At what biaxial strain in the (100) plane is the volume per atom of GeO2 (rutile) equal to 9.57 Å³, within 0.02 Å³? Rigid-ion Morse calculations in LAMMPS give the answer. Calculations can be done at 0, +1.5, +3 and +4.5 % and at no other setting.

At 0 % the result is 9.40 Å³.

The current value is too low. It is known that stretching a crystal usually gives it more volume. This points to +1.5 %, and the run there gives 9.57 Å³.

Close enough to the target. Search finished after two runs.